A target density of 5.53 g/cm³, with a tolerance of 0.01 g/cm³, is set for GaBSbAs (R3m). The required biaxial strain in the (0001) plane is located by calculations with PBEsol in Quantum ESPRESSO 7.5. Only the settings 0, +0.8, +1.6 and +2.4 % are available for runs.

The search is started at +2.4 %, where 5.46 g/cm³ is obtained. Because stretching a crystal usually lowers its density, and the value so far is too low, the search was moved to +0.8 %. A value of 5.61 g/cm³ was found. By linear estimate, the target should be reached at about +1.65 %. The next run is therefore made at +1.6 %, which gives 5.53 g/cm³. The target of 5.53 g/cm³ is thereby met within the tolerance. No further runs are needed.

The runs described above are collected in the following table in chronological order.

```
strain (%)  density (g/cm³)
2.4                    5.46
0.8                    5.61
1.6                    5.53
```